Let us find, among 10 films with (11-20) faces, one whose electron affinity is 4.64 eV within 0.05 eV. We calculate the candidates one by one with PBEsol in PySCF 2.15.1. The structures used here were relaxed beforehand with PBE. Here is the band gap of each candidate, taken from earlier calculations.

```
candidate          crystal structure             film  band gap (eV)
Pb3SeS2(11-20)                 P-3m1            4.3 Å          1.634
Hg3TeSeS(11-20)                 P3m1            8.9 Å          0.713
ZnTe(11-20)                 wurtzite            6.5 Å          2.010
Cd2SeS(11-20)                   P3m1            6.4 Å          1.859
GeSn2Te2Se(11-20)               P3m1            8.7 Å          0.696
Al2SbAs(11-20)                   R3m           10.6 Å          0.468
CdTe(11-20)                 wurtzite           11.7 Å          1.423
SnPb2TeS2(11-20)                P3m1            4.3 Å          1.286
AlInSbAs(11-20)                  R3m            6.6 Å          0.278
Si3Sn(11-20)                     R3m  6.1 Å, H-capped          1.413
```

Earlier results for films with (11-20) faces show that those with a larger band gap mostly have a smaller electron affinity. We use this to guide the choice.

Our first calculation is for Al2SbAs(11-20), and it gives an electron affinity of 4.42 eV. Being below the target, the result points to a smaller band gap. For AlInSbAs(11-20) (band gap 0.278 eV), the calculation gave 4.61 eV. So this crystal is the one we were looking for.